Matching a target longitudinal speed of sound within a set of crystals that contain scandium

Goal: a longitudinal speed of sound of 7.61 km/s, within 0.20 km/s. Candidates: 12 crystals that contain scandium. Method: PET-MAD-S 1.6 in UPET, one candidate per run.

From earlier calculations, the mean nearest-neighbour distance of each candidate is known:

| candidate | structure | mean nearest-neighbour distance (Å) |
|---|---|---|
| Y3Sc4N7 | R-3m | 2.316 |
| YSc2InN4 | P2/m | 2.289 |
| MgSc4ZnSe8 | F-43m | 2.565 |
| Sc3BN4 | I4/mmm | 1.893 |
| Y2ScAlN4 | P2/m | 2.256 |
| ScN | zinc blende | 2.108 |
| ScVPb2O6 | Amm2 | 1.951 |
| Sc2Al2InN5 | R-3m | 2.147 |
| LiScNCl | R3m | 2.285 |
| ScZn4 | I4/mmm | 2.484 |
| Sc3Ru2 | P6_3/m | 2.649 |
| BaScGeF | P4/nmm | 2.713 |

Earlier results for crystals that contain scandium show that a larger mean nearest-neighbour distance mostly goes with a lower longitudinal speed of sound. This guides the choice.

We calculate ScZn4 first. It gives 4.28 km/s.

Too low. We move to a smaller mean nearest-neighbour distance and pick ScN, whose mean nearest-neighbour distance is 2.108 Å. This gives 7.64 km/s.

That matches the target. The search stops here.